## Selection of a crystal from sheets that contain tin for a set minimum direct gap

Among 8 sheets that contain tin, a crystal with a minimum direct gap of 1.82 eV, to within 0.03 eV, was sought. Candidates were calculated one after another with optB88-vdW, using SIESTA. The following table records the mean nearest-neighbour distance of the candidates, taken from calculations made earlier.

| candidate | form | mean nearest-neighbour distance (Å) |
|---|---|---|
| HfSn2Se6 | single layer | 2.7382 |
| ZrSnN2Cl2 | single layer | 2.3494 |
| Pt2SnS6 | 2 layers | 2.4535 |
| SnO2 | 3 layers | 2.1435 |
| SnSeS | single layer | 2.6867 |
| SnS2 | single layer | 2.6342 |
| SnSe2 | single layer | 2.7771 |
| SnO | 2 layers | 2.1911 |

Earlier work on sheets that contain tin had shown a general tendency for a larger mean nearest-neighbour distance to accompany a smaller minimum direct gap, and the search followed this tendency.

The first calculation, for HfSn2Se6, yielded 0.48 eV. To raise the result, a candidate with a smaller mean nearest-neighbour distance was selected, namely SnO2 (2.1435 Å). It gave 1.81 eV. This result identified the crystal that had been sought, after two runs.